We look for the biaxial strain in the (001) plane that gives Pb5Te3Se2 (C2/m) a minimum direct gap of 0.278 eV, within 0.007 eV, using LDA calculations in GPAW 26.7.0. The structures themselves come from an earlier relaxation with PBEsol. The available runs cover -1, -0.5, 0, +0.5 and +1 % and nothing in between.

Starting from 0 %, the calculation gives 0.323 eV. That is too high, and a single run does not show which way to go, so a second run follows at +0.5 %. It gives 0.344 eV. A linear estimate based on the last two runs lands at about -1.07 %, so the next run uses -1 %, the nearest available setting. It gives 0.263 eV. Drawing a straight line through the last two points puts the target near -0.72 %. The closest setting we can use is -0.5 %, and it yields 0.296 eV. The search ends without a match. The target, 0.278 eV, falls between the results for -1 % and -0.5 %, two adjacent settings, yet both miss it by more than the tolerance. The nearest result is 0.263 eV, from -1 %. Drawing a straight line between the two results puts the target at roughly -0.77 %.